The runs below seek the number of layers at which SnS2 (CdI2 type) has an ionisation energy of 7.60 eV, within 0.01 eV. All of them were carried out with PBE0@PBE in GPAW 26.7.0. The geometries come from an earlier relaxation with PBE+D3(BJ) and were kept as they were for the present calculations. The settings available for runs are 1, 2, 3 and 5 layers, and each run uses exactly one of them.

The first run, at 1 layer, gives 7.68 eV. The search began at one end of the settings, where the result turned out too high. Only one direction was left open after that, and the following run, at 3 layers, gave 7.60 eV. As this lies within the tolerance of the target, the search ended at this point.